**ZrW2 (cubic Laves): finding the biaxial strain in the (001) plane that gives the wanted mean nearest-neighbour distance**

Here we look for a biaxial strain in the (001) plane that brings the mean nearest-neighbour distance of ZrW2 (cubic Laves) to 2.80 Å. The tolerance is 0.01 Å. The runs use PW91 in SIESTA 5.4.2. Keep the available settings in mind. They are -3.6, -2.4, -1.2 and 0 %, and nothing in between.

The first run, at 0 %, gives 2.86 Å.
The last value was too high. Since stretching a crystal usually moves its atoms apart, the right move is toward -1.2 %. The result there is 2.83 Å.
Draw a straight line through the last two results. It hits the target near -2.4 %. We run at -2.4 %, the closest setting we have, and get 2.80 Å.
That is within the tolerance, so the search stops here.

The following table sums up the runs. Rows follow the order in which they were made.

```
strain (%)  mean nearest-neighbour distance (Å)
0                                          2.86
-1.2                                       2.83
-2.4                                       2.80
```